Here is our question. Which of 10 crystals of 5 elements has a formation energy of -0.89 eV/atom, within 0.08 eV/atom? We calculate the formation energy for one candidate at a time, using r2SCAN in GPAW. Before starting, look at the mean atomic mass. The table gives it for all candidates.

| candidate | mean atomic mass (u) |
|---|---|
| Zn2Sn2SbAsP2 (P1) | 78.35 |
| Rb2KAsCl3F3 (Fmm2) | 44.83 |
| Ti2TaNbCu2Ru2 (Pmmm) | 87.35 |
| In6NiCu2Ag3Au3 (R3) | 119.28 |
| Zn3CuSiSn3P8 (C2) | 55.73 |
| In2CdSnAs3P (Cc) | 89.56 |
| NaLaHfPbO6 (F-43m) | 64.36 |
| Mg2Zn2SiGeO8 (Cm) | 29.15 |
| InCu2Pd2SnBi2 (P3m1) | 123.93 |
| Cu2HgSnSe2S2 (Fmm2) | 83.56 |

The mean atomic mass is a good guide here. For crystals of 5 elements, earlier results show that a higher mean atomic mass mostly means a higher formation energy. We choose candidates with this in mind.

Our first choice is Zn2Sn2SbAsP2. For it we obtain -0.22 eV/atom.

This result is too high. So we pick a crystal with a lower mean atomic mass. We choose Zn3CuSiSn3P8, whose mean atomic mass is 55.73 u. It gives -0.24 eV/atom.

The target is lower than this. We move to a crystal with a lower mean atomic mass. That is Mg2Zn2SiGeO8, at 29.15 u. The result is -2.19 eV/atom.

A linear estimate from the last two results places the target near a mean atomic mass of 46.87 u. The closest remaining candidate is Rb2KAsCl3F3, at 44.83 u, giving -2.16 eV/atom.

This search ends without finding the wanted crystal. The results so far narrow the mean atomic mass down to a range. The search rule narrows it in the same way. That range runs from 44.83 u to 55.73 u. No untried candidate has a mean atomic mass inside it. The closest we came was Zn3CuSiSn3P8, at -0.24 eV/atom.